Using rev-vdW-DF2 in VASP 6.6.1, I searched for the pressure at which Ga2Cd2O5 (P-3m1) has a minimum direct gap of 0.867 eV, to within 0.004 eV. The available runs cover 0, 2, 4 and 6 GPa and nothing in between.

The run at 0 GPa comes out at 0.859 eV.

My first run used a setting at one end of the available range, and the value came out too low. That left only the settings on one side. I ran 2 GPa next, and it gave 0.881 eV.

I found no setting that works. 0 GPa and 2 GPa are neighbouring settings, and the target of 0.867 eV lies between their results, but neither result is within the tolerance. The closer one is 0 GPa, at 0.859 eV. A straight line between the two results reaches the target at about 0.7 GPa.